Finding the biaxial strain in the (0001) plane at which Sc2AlIn2N5 (R3m) reached the volume per atom we wanted

The question was at which biaxial strain in the (0001) plane the volume per atom of Sc2AlIn2N5 (R3m) would reach 11.501 Å³, within 0.020 Å³, and we answered it with PET-OMat-S+D3(BJ) calculations in UPET. Only the settings -0.8, 0, +0.8 and +1.6 % are admissible for the calculations.

To begin with we ran at -0.8 %, and the result was 11.084 Å³. At this point the value was too low. We knew that stretching a crystal usually gives it more volume, so we moved to 0 %, which gave 11.220 Å³. Going by a straight line through the two latest results, the target sat at roughly +1.65 %. The closest setting on offer was +1.6 %, which came out at 11.498 Å³. That fell inside the tolerance, and we were done after three runs.